Our task is to find, among 13 crystals that contain gallium, a crystal whose effective electron mass is 0.538 mₑ, within 0.020 mₑ. We use LAK in VASP 6.6.1 and calculate one candidate after another. Before these calculations, the crystal structures had been relaxed with a different method, r2SCAN.

Each candidate's band gap is known from earlier calculations, as shown in this table:

| candidate | structure | band gap (eV) |
|---|---|---|
| Ga3In3Sb5As | Cm | 0.344 |
| LiGaSiO4 | C2/m | 4.634 |
| AlGaIn2Sb4 | Cm | 0.461 |
| GaIn2AsP2 | Cm | 1.336 |
| GaAlSb2 | Cm | 0.915 |
| Al2Ga3InN6 | Pm | 2.253 |
| LaYGa2O6 | R32 | 4.989 |
| Sc2AlGaAs4 | Amm2 | 1.085 |
| AlGaInP3 | P3m1 | 1.982 |
| AlGa4P5 | R3m | 2.260 |
| GaInSb2 | Pmn2_1 | 0.323 |
| GaBP2 | R3m | 1.061 |
| Sc2Ga2InN5 | R3m | 2.256 |

Here is a helpful pattern from earlier results: among crystals that contain gallium, the band gap and the effective electron mass mostly rise together. So we let the band gap guide our choice. The first candidate is Sc2AlGaAs4, which gives 0.430 mₑ. We are below the target, which points to a larger band gap. The next candidate is AlGaInP3, with a band gap of 1.982 eV, and it gives 0.187 mₑ. The result for AlGaInP3 moved away from the target, against the rule of thumb. So the band gap does not decide everything here, and we carry on with the search. To bring the value up, we go to a crystal with a larger band gap: LiGaSiO4, at 4.634 eV. This gives 0.432 mₑ. That is too low, so next we try a crystal with a larger band gap: LaYGa2O6, whose band gap is 4.989 eV. It gives 0.533 mₑ. So this is the crystal we were looking for, and the search stops here after four runs.